Worked exercise: using r2SCAN in the unnamed code, determine the biaxial strain in the (100) plane for which the density of Ti2Fe4SnC (P4/mmm) equals 8.14 g/cm³ to within 0.02 g/cm³. The settings at which a run can be made are -3.6, -2.4, -1.2 and 0 %, and none besides.

The opening run is made at 0 %, and it returns 8.04 g/cm³.

As the current value is too low and stretching a crystal usually lowers its density, the search moves to -1.2 %. This gives 8.15 g/cm³. That result is close enough to the target of 8.14 g/cm³, and the search ends after two runs.